Nb2CN (P4/mmm): share of Nb replaced by Ta required for a target density

At what share of Nb replaced by Ta does the density of Nb2CN (P4/mmm) come to 8.9 g/cm³, within 0.3 g/cm³? This is settled by calculations with PBEsol in the unnamed plane-wave code. Calculations are available only at 0, 25, 50, 75 and 100 %.

At 25 %, the first run yields 9.9 g/cm³.

With the value too high and only one run so far, a second run at 0 % is needed. It yields 8.2 g/cm³.

The target of 8.9 g/cm³ lies between the results for the neighbouring settings 0 % and 25 %, yet neither comes within the tolerance. The closer is 0 %, with 8.2 g/cm³, and a straight line between the two results reaches the target at about 10 %.